### Target maximum zone-centre phonon frequency without LO shift among crystals of three elements

The aim is to find, among 12 crystals of three elements, one with a maximum zone-centre phonon frequency without LO shift of 1044 cm⁻¹ (tolerance 30 cm⁻¹). Candidates are calculated one by one using rev-vdW-DF2 in CP2K. The candidates and their mean nearest-neighbour distances, as obtained in earlier calculations, are as follows:

| candidate | mean nearest-neighbour distance (Å) |
|---|---|
| ZnCd3Se4 (P3m1) | 2.6061 |
| Bi2TeS2 (R-3m) | 2.8993 |
| PtMoS4 (C2/m) | 2.4199 |
| WSiGe (I4mm) | 2.6438 |
| TiCoSb (half-Heusler) | 2.5544 |
| ZrSiC2 (Pmm2) | 1.8462 |
| Hf3Se2S4 (P-3m1) | 2.5896 |
| InAlSb2 (P-4m2) | 2.7481 |
| TiNiSn (half-Heusler) | 2.5792 |
| Ba2Bi2Se5 (P-3m1) | 3.1099 |
| SiH2Se (P4/mmm) | 1.8715 |
| Cd4Se3S (P-43m) | 2.6194 |

The choice was guided by earlier results for crystals of three elements: where the mean nearest-neighbour distance is larger, the maximum zone-centre phonon frequency without LO shift is mostly lower. TiNiSn is calculated first and gives 242 cm⁻¹. As the result falls short of the target, the next candidate has a smaller mean nearest-neighbour distance. ZrSiC2 (1.8462 Å) yields 1045 cm⁻¹. This crystal meets the target within the tolerance, and the search finished after two runs.